# Al2Mo (P4/mmm): determination of the biaxial strain in the (001) plane that yields a target mean nearest-neighbour distance

It is to be determined at which biaxial strain in the (001) plane the mean nearest-neighbour distance of Al2Mo (P4/mmm) reaches 2.6565 Å, within 0.0020 Å. This is answered by calculations with PBE in GPAW. Runs are possible at the following settings only: -1.5, -0.75, 0, +0.75 and +1.5 %.

The initial setting is 0 %, for which the calculation gives 2.6673 Å. The next setting is -1.5 %, since the value so far is too high and stretching a crystal usually moves its atoms apart. The run with -1.5 % returns 2.6439 Å. From a linear estimate based on the last two results, the target is expected near -0.69 %. The closest setting that can be used is -0.75 %, where 2.6555 Å is obtained. With this result inside the tolerance, the search is complete after three runs.